**Finding the biaxial strain in the (0001) plane that gives AlInAsP (P3m1) the wanted mean nearest-neighbour distance**

We seek the biaxial strain in the (0001) plane at which AlInAsP (P3m1) attains a mean nearest-neighbour distance of 2.4356 Å to within 0.0010 Å, determining it through AM05 calculations in VASP 6.6.1. Only the settings -0.75, 0, +0.75 and +1.5 % are accessible to the calculations, which restricts the comparison to these points.

The opening run is made at 0 % and returns 2.4387 Å.

The result so far was too high, and since stretching a crystal usually moves its atoms apart, the next run used -0.75 %, which gave 2.4319 Å. The search ended without a suitable setting. The target of 2.4356 Å lies between the results for -0.75 % and 0 %, which are neighbours among the available settings, but neither falls within the tolerance. The closer of the two is 0 %, with 2.4387 Å, and a straight line between the two results reaches the target at about -0.34 %.